This search looks among 9 crystals that contain zirconium for a band gap of 2.506 eV, within 0.100 eV, calculating one candidate at a time with PBEsol in Quantum ESPRESSO 7.5. From earlier calculations, the mean nearest-neighbour distance is known for every candidate:

```json
[
  {"candidate": "ZrBN2Cl", "structure": "I-4m2", "mean nearest-neighbour distance (Å)": 1.79},
  {"candidate": "ZrSnO4", "structure": "Cmmm", "mean nearest-neighbour distance (Å)": 2.08},
  {"candidate": "Zr2NbO6", "structure": "P-3m1", "mean nearest-neighbour distance (Å)": 2.16},
  {"candidate": "ZrWMoO8", "structure": "Cm", "mean nearest-neighbour distance (Å)": 1.80},
  {"candidate": "Zr2TiMo2N5", "structure": "R-3m", "mean nearest-neighbour distance (Å)": 2.17},
  {"candidate": "Zr2CN", "structure": "P4/nmm", "mean nearest-neighbour distance (Å)": 2.28},
  {"candidate": "Zr2HfTiO8", "structure": "P-1", "mean nearest-neighbour distance (Å)": 2.01},
  {"candidate": "ZrMoP2", "structure": "Imm2", "mean nearest-neighbour distance (Å)": 2.49},
  {"candidate": "ZrHfSi2O8", "structure": "I-4m2", "mean nearest-neighbour distance (Å)": 1.71}
]
```

Among crystals that contain zirconium, a larger mean nearest-neighbour distance has mostly gone with a smaller band gap in earlier results. The search uses this as a guide.

1. Starting with Zr2NbO6, the band gap comes out as 0.000 eV.
2. Too low. Next comes ZrBN2Cl, whose mean nearest-neighbour distance is smaller at 1.79 Å, and it gives 2.570 eV.

Here the result falls within the tolerance, identifying this crystal as the one looked for.